# Searching among crystals that contain niobium for a wanted minimum direct gap

Which of 11 crystals that contain niobium has a minimum direct gap of 2.916 eV, within 0.080 eV? We calculate the minimum direct gap one candidate at a time with PBEsol in FLEUR. Here are the candidates with their known mean atomic masses:

```
candidate,structure,mean atomic mass (u)
NbGaO4,Cmmm,37.8
KBaNbPbO6,F-43m,57.3
LiNbO3,P4mm,29.6
NbBiO4,Cmmm,61.0
RbNbO3,Amm2,45.3
KNbO3,Amm2,36.0
NbPb2SbO6,Amm2,72.5
NaNbO3,Amm2,32.8
LiNbO3,C2/c,29.6
SrLi2Nb2O7,I4/mmm,33.3
LiNbO3,Amm2,29.6
```

Among crystals that contain niobium, a higher mean atomic mass has mostly gone with a smaller minimum direct gap in earlier results, and this guides which candidate we try.

The first candidate is LiNbO3 (Amm2), with a minimum direct gap of 3.283 eV.

That result is too high, so a crystal with a higher mean atomic mass comes next: KNbO3, whose mean atomic mass is 36.0 u. It gives 2.774 eV.

Following a straight line through the last two points, we look for a mean atomic mass near 34.2 u. That leads to SrLi2Nb2O7 (33.3 u), with a result of 1.989 eV.

The rule of thumb fails for SrLi2Nb2O7, whose result moved away from the target. The mean atomic mass alone does not settle it, so we keep going. Because the result is too low, NaNbO3 is calculated next. Its mean atomic mass of 32.8 u is lower, and it yields 2.916 eV.

The result is close enough to 2.916 eV, so we have found the crystal we were after.